Finding a target elastic constant C44 among crystals of space group Pm-3m

The goal is a crystal with an elastic constant C44 of 63.2 GPa. A deviation of up to 6.0 GPa is accepted. There are 13 crystals of space group Pm-3m to choose from. We calculate them one by one with MACE-MPA-0 in MACE 0.3.16. For each candidate, the volume per atom is known from earlier work. The table collects these results.

```
candidate  volume per atom (Å³)
Sc3InB                    20.12
Ta3WC4                    10.98
Mg4Se3S                   20.08
Sb                        29.97
Ba3ZnO                    33.34
CaNi3C                    12.36
YB6                        9.95
TaNb3C4                   11.36
Eu3CdO4                   15.79
Zr4CN3                    12.38
Ba3GaO                    32.73
Ti3SnC                    14.99
TaMo3C4                   10.68
```

The choice follows a trend seen in earlier results for crystals of space group Pm-3m. Those with a larger volume per atom mostly have a lower elastic constant C44.

We start with TaNb3C4. The calculated elastic constant C44 is 153.6 GPa.

Since the result is too high, Sb comes next. Its volume per atom of 29.97 Å³ is larger. The calculation gives 11.9 GPa.

The result is too low. We turn to a smaller volume per atom and choose Sc3InB (20.12 Å³). It yields 44.7 GPa.

The last two results suggest, on a straight line, a volume per atom of about 14.56 Å³. So Ti3SnC comes next, with 14.99 Å³. It gives 66.5 GPa.

This meets the target of 63.2 GPa, so the search ends here.